# Finding the pressure that gives Rb2SnCl6 (Fm-3m) a chosen band gap

Using r2SCAN in GPAW, we look for the pressure at which Rb2SnCl6 (Fm-3m) has a band gap of 2.94 eV, give or take 0.01 eV. In this workflow the setting can take the values 0, 0.5, 1, 1.5 and 2 GPa and nothing in between.

The search begins with a run at 0 GPa, which gives 3.05 eV. With the first result too high and the first setting already at the edge of the range, there is only one direction left to search. Running 1 GPa next gives 2.97 eV.

The linear estimate from the last two runs is about 1.38 GPa, so the next run is at 1.5 GPa, the nearest available setting. It gives 2.94 eV. The result is within the tolerance, which ends the search.